At what share of Mg replaced by Cd does MgSe (zinc blende) reach a band gap of 4.6 eV, within 0.2 eV? I addressed this with a series of DD-r2SCANH calculations in VASP. Before these calculations, I had relaxed all structures with r2SCAN. Calculations can be carried out only at the following settings: 0, 25, 50, 75 and 100 %.

I started the search at 100 %, which gave 1.5 eV. My first run, at an end of the range of settings, fell short of the target. With every remaining setting on one side of it, I continued with 75 % and obtained 2.3 eV.

From a linear estimate through the last two points, the target should lie at roughly 3 %. I chose 0 % as the nearest available setting, which gave 4.5 eV. The result agrees with the target within the tolerance, and the search was complete after three runs.